## Matching a wanted band gap within crystals that contain phosphorus: a computational search

Using GPAW 26.7.0 with HSE06@PBE, we calculate the band gap of 14 crystals that contain phosphorus, one at a time, until one reaches 2.395 eV within 0.200 eV. Before the calculations, the structures were relaxed using PBEsol. For all candidates, the mean atomic mass is known in advance:

```
candidate            mean atomic mass (u)
AlPO4 (P3_121)                      20.33
Ga6P5N (P31m)                       48.93
B4SbAsP2 (Pmm2)                     37.73
BiPO4 (Cmcm)                        50.66
B12SbP (R3m)                        20.18
HfGeSn2P4 (Cm)                      76.55
AgPS3 (C2/m)                        47.00
BPS4 (I-4)                          28.34
Ga6PN5 (P31m)                       43.28
Na6AsPSe4S4 (P1)                    43.00
BaNa2MgP2O8 (P-3m1)                 28.40
Ga3InB2P6 (P3m1)                    44.29
Al5InP6 (Pmm2)                      36.30
Al2Ga2As3P (Pm)                     56.14
```

For crystals that contain phosphorus, earlier results suggest that the band gap is mostly smaller where the mean atomic mass is higher, and the search follows this trend.

Starting with HfGeSn2P4, we obtain a band gap of 1.030 eV. The result is below the target. Next is Al2Ga2As3P, with a lower mean atomic mass of 56.14 u, giving 1.963 eV. The last two results point, on a straight line, to a mean atomic mass of about 46.69 u. The nearest remaining crystal is AgPS3, with 47.00 u, giving 2.365 eV. That matches the target of 2.395 eV, so this is the crystal sought.